We look for a crystal among 10 crystals of space group P-6m2 whose density is 7.463 g/cm³, to within 0.300 g/cm³. Each candidate is calculated in turn with WC, using Quantum ESPRESSO 7.5.

The following table lists the candidates together with their known mean atomic mass.

```
candidate,mean atomic mass (u)
Li2TaZnO4,41
MgZnO2,30
Ag3Sn,111
ZrNbN2,53
TaWCN,98
Co2CuAg,72
AlCo2Cu,52
PtRu7,113
TiWC2,64
TaNbCN,75
```

Among crystals of space group P-6m2, a higher mean atomic mass has mostly gone together with a higher density in earlier results. The search uses this as a guide. We start with ZrNbN2, which gives 7.923 g/cm³. That is above the target, so we choose AlCo2Cu, whose mean atomic mass of 52 u is lower. It gives 7.591 g/cm³. This is the crystal that was looked for, so the search ends here.